We ask at which strain along [100] under uniaxial stress the mean nearest-neighbour distance of Si3SnC4 (Amm2) reaches 1.918 Å, within 0.001 Å, and answer with r2SCAN calculations in VASP. We restrict the search to -1.6, -0.8, 0, +0.8 and +1.6 %, since these are the only settings at which a run is possible.

We begin at 0 %, which gives 1.914 Å. The value so far is too low. Since stretching a crystal usually moves its atoms apart, we move to +1.6 %, which gives 1.918 Å. The result matches 1.918 Å within the tolerance, which ends the search.